At which biaxial strain in the (110) plane does the minimum direct gap of LiCdPO4 (I-4) reach 3.675 eV, within 0.007 eV? Calculations with PBE in Quantum ESPRESSO should answer this. Only a fixed set of settings can be run here: -1.6, -0.8, 0, +0.8 and +1.6 %.

The search begins at 0 %, with a result of 3.807 eV.

That is too high. One run alone does not tell which way to go, so the next is at -0.8 %. It gives 3.814 eV.

That step made things worse. Going the other way, to +1.6 %, gives 3.677 eV.

This meets the target, and we stop.